## Density of states near the Fermi level among films with (100) faces

Our aim was to find a candidate among 15 films with (100) faces with a density of states near the Fermi level within 0.1 states/eV per atom of 1.0 states/eV per atom. The calculations were done one crystal at a time in Quantum ESPRESSO with PBE. We start from the mean nearest-neighbour distances of the candidates, which were calculated before:

```json
[
  {"candidate": "ZrPtGe2(100)", "crystal structure": "Pmn2_1", "film": "8.2 Å", "mean nearest-neighbour distance (Å)": 2.6161},
  {"candidate": "Hf3NbN4(100)", "crystal structure": "C2/m", "film": "15.5 Å", "mean nearest-neighbour distance (Å)": 2.1844},
  {"candidate": "Zr2Ti3N5(100)", "crystal structure": "C2/m", "film": "18.0 Å", "mean nearest-neighbour distance (Å)": 2.0949},
  {"candidate": "NbMo(100)", "crystal structure": "Cmmm", "film": "11.3 Å", "mean nearest-neighbour distance (Å)": 2.7117},
  {"candidate": "MnP(100)", "crystal structure": "Pnma", "film": "10.4 Å", "mean nearest-neighbour distance (Å)": 2.2834},
  {"candidate": "Pt6Si3GeSn2(100)", "crystal structure": "–", "film": "8 Å, Sn at the surface", "mean nearest-neighbour distance (Å)": 2.4910},
  {"candidate": "Ti3Nb(100)", "crystal structure": "I4/mmm", "film": "6.0 Å", "mean nearest-neighbour distance (Å)": 2.7269},
  {"candidate": "ZrBrCl(100)", "crystal structure": "P4/nmm", "film": "4.6 Å", "mean nearest-neighbour distance (Å)": 2.5231},
  {"candidate": "Rh3Ge2As(100)", "crystal structure": "–", "film": "9 Å, As at the surface", "mean nearest-neighbour distance (Å)": 2.4513},
  {"candidate": "ZrPtSi2(100)", "crystal structure": "Pmn2_1", "film": "8.2 Å", "mean nearest-neighbour distance (Å)": 2.5455},
  {"candidate": "CaMnSi(100)", "crystal structure": "P4/nmm", "film": "9.8 Å", "mean nearest-neighbour distance (Å)": 2.5530},
  {"candidate": "PtMo(100)", "crystal structure": "–", "film": "11 Å, Mo at the surface", "mean nearest-neighbour distance (Å)": 2.6977},
  {"candidate": "Si2SeO3(100)", "crystal structure": "–", "film": "8 Å, Se at the surface", "mean nearest-neighbour distance (Å)": 1.8804},
  {"candidate": "TiNbO4(100)", "crystal structure": "I-4m2", "film": "3.9 Å", "mean nearest-neighbour distance (Å)": 1.8835},
  {"candidate": "CoAuSi2(100)", "crystal structure": "Pmn2_1", "film": "7.0 Å", "mean nearest-neighbour distance (Å)": 2.2925}
]
```

For films with (100) faces, a larger mean nearest-neighbour distance usually goes along with a higher density of states near the Fermi level, based on earlier results. This helped us choose the next candidate.

1. For Ti3Nb(100), our first candidate, we get a density of states near the Fermi level of 1.7 states/eV per atom.
2. The value is above the target, so we picked CoAuSi2(100), which has a smaller mean nearest-neighbour distance (2.2925 Å). Its result is 0.6 states/eV per atom.
3. Following a straight line through the last two points, the target should be at a mean nearest-neighbour distance of roughly 2.4505 Å. Rh3Ge2As(100) (2.4513 Å) is the closest remaining candidate, and it gives 0.6 states/eV per atom.
4. The value is below the target, so we picked NbMo(100), which has a larger mean nearest-neighbour distance (2.7117 Å). Its result is 1.3 states/eV per atom.
5. From a straight line through the last two results, the target lies at a mean nearest-neighbour distance of about 2.6001 Å. The nearest candidate left is ZrPtGe2(100), with 2.6161 Å, giving 0.5 states/eV per atom.
6. Drawing a straight line through the two latest results, we expect the target near a mean nearest-neighbour distance of 2.6759 Å. The closest remaining candidate is PtMo(100) at 2.6977 Å, which gives 1.0 states/eV per atom.

Since this is within the tolerance of the target, we can stop here.